A screen of single layers by work function

This part of the data set asks which of 13 single layers has a work function of 5.493 eV, within 0.060 eV. The work function is calculated for one candidate at a time with r2SCAN+D3(BJ) in the unnamed plane-wave code.

For each candidate, the mean nearest-neighbour distance is already known from previous calculations. These values are listed below.

| candidate | mean nearest-neighbour distance (Å) |
|---|---|
| Ta3NbS8 | 2.47 |
| NbS2 | 2.48 |
| ZrHfV2Se8 | 2.57 |
| Zr2Te3Se | 2.82 |
| ZrHfTe2Se2 | 2.74 |
| Ta5Te2 | 2.87 |
| Ca2CuBr2O2 | 2.38 |
| Hf3TaSe6S2 | 2.58 |
| NbW2S6 | 2.41 |
| Nb2W2MoS10 | 2.41 |
| TiNbSe | 2.65 |
| Hf3TiTe8 | 2.84 |
| Zr2TiTe6 | 2.84 |

Among single layers, earlier results suggest that the work function mostly falls as the mean nearest-neighbour distance rises. The search uses this to choose the next candidate.

1. First, Zr2TiTe6 is calculated. Its work function is 4.948 eV.
2. That is below the target. The next candidate therefore has a smaller mean nearest-neighbour distance: TiNbSe, at 2.65 Å, which gives 4.393 eV.
3. Contrary to the rule of thumb, TiNbSe moved the result away from the target. The mean nearest-neighbour distance alone does not decide the outcome, and the search goes on. To bring the result up, the search picks a crystal with a smaller mean nearest-neighbour distance: Ca2CuBr2O2 (2.38 Å). It gives 5.493 eV.

This is the crystal that was looked for, found after three runs.